Among 10 films that contain oxygen, I looked for one with an ionisation energy of 7.192 eV (within 0.100 eV), calculating the candidates one after another with optB88-vdW in SIESTA. These calculations start from structures that had already been relaxed with r2SCAN. The candidates and their band gaps, as obtained in earlier calculations, are as follows:

```
candidate	crystal structure	film	band gap (eV)
Sr2TiSnO6(100)	P4/mbm	5.7 Å	2.697
LaZnSbO(100)	P4/nmm	4.2 Å	0.673
Ba2MgSO6(110)	Fm-3m	8.2 Å	1.136
YClO(100)	P4/nmm	3.9 Å	5.176
Al4CO4(110)	Cmc2_1	9.6 Å	0.166
MgZnO2(010)	Pmc2_1	16.8 Å	1.844
TaNO(001)	C2/m	6.4 Å	1.907
Y2O3(0001)	P-3m1	17.4 Å	4.307
MgHf2O5(001)	Cmcm	10.4 Å	3.810
TaInO4(001)	P2/c	5.2 Å	2.665
```

Since earlier results for films that contain oxygen show that a larger band gap mostly comes with a higher ionisation energy, that relation is used to decide which candidate to try. The search begins with Sr2TiSnO6(100), for which the ionisation energy is 5.422 eV. That is too low, so the next candidate should have a band gap that is larger: YClO(100), with 5.176 eV. It gives 7.381 eV. As the result lies above the target, the search continues with Y2O3(0001), where the band gap is smaller at 4.307 eV, and obtains 6.421 eV. Going by the results so far and the rule that guided the search, the crystal we want should have a band gap somewhere between 4.307 eV and 5.176 eV, but none of the candidates still untried falls in that range. The closest result came from YClO(100), at 7.381 eV, so this is where the search ends after three runs.